The question here is which of 10 crystals of space group P4/mmm that contain nitrogen has a Fermi velocity of 6.304 ×10⁵ m/s, within 0.100 ×10⁵ m/s. We calculate the Fermi velocity for one candidate at a time, using LDA in FLEUR MaX-R8.1. Structural relaxation was done beforehand with PBE.

For every candidate we already know the mean atomic mass, as listed below.

```
candidate,mean atomic mass (u)
VRuN2,45
TiMoN2,43
TiWN2,65
ZrMoN2,54
VCrN2,33
VMoN2,44
WMoN2,77
HfMoN2,76
ZrHfN2,74
ScBN2,21
```

For crystals of space group P4/mmm that contain nitrogen, earlier calculations show that the Fermi velocity is mostly higher where the mean atomic mass is higher. We made use of this trend when choosing candidates. For ScBN2, the first candidate, the calculated Fermi velocity is 4.602 ×10⁵ m/s. To bring the value up, we take VCrN2, which has a higher mean atomic mass (33 u). This gives 3.236 ×10⁵ m/s. Here the result for VCrN2 went against the trend in mean atomic mass, moving away from the target. We take this into account and continue. To bring the value up, we take TiWN2, which has a higher mean atomic mass (65 u). This gives 6.329 ×10⁵ m/s. Since this crystal meets the target, we stop here.